The goal is a volume per atom of 18.560 Å³, within 0.700 Å³, among 11 crystals that contain cadmium. We calculate candidates one by one with r2SCAN in VASP 6.6.1.

The table lists the mean atomic mass of each candidate, which is already known.

```
candidate          mean atomic mass (u)
GaCd2AuS4 (I-42m)                    77
In4CdP4Se (R3m)                      77
MgIn4CdS8 (F-43m)                    61
Zn2CdTe3 (C222_1)                   104
AlCdCuO3 (P3m1)                      42
Cd4CF4 (I4/mmm)                      60
Al2CdSe4 (spinel)                    69
CdCu2S2 (I4/mmm)                     61
Mg3CdSe2S2 (Pm)                      51
ZnCd2Br4F2 (Pmmm)                    72
ZnCdSiGeO6 (Pc)                      37
```

Among crystals that contain cadmium, a higher mean atomic mass mostly goes with a larger volume per atom, according to earlier results. This guides which candidate we try.

We start with Mg3CdSe2S2, which gives 25.016 Å³. Since the value is too high, we try ZnCdSiGeO6, which has a lower mean atomic mass (37 u). It gives 9.320 Å³. From the last two points, a straight line gave about 45 u for the mean atomic mass at the target. AlCdCuO3, with 42 u, was nearest among those left and gave 10.570 Å³. This search finds no match. Going by the results and the rule that guides the search, the wanted mean atomic mass lies between 42 u and 51 u. None of the candidates we have not yet tried fall in that window. The best result remains Mg3CdSe2S2's, at 25.016 Å³.